The aim was to find the pressure for which the density of GeO2 (rutile) equals 6.248 g/cm³ within 0.008 g/cm³. All runs used rigid-ion Morse in LAMMPS. Calculations are available only at the following settings: 0, 2, 4 and 8 GPa.

The search started at 0 GPa with a result of 6.159 g/cm³.

It is known that pressure raises the density. As the value so far was too low, the search moved to 4 GPa, where the result was 6.244 g/cm³. This lies within the tolerance of the target value, and the search therefore stops here.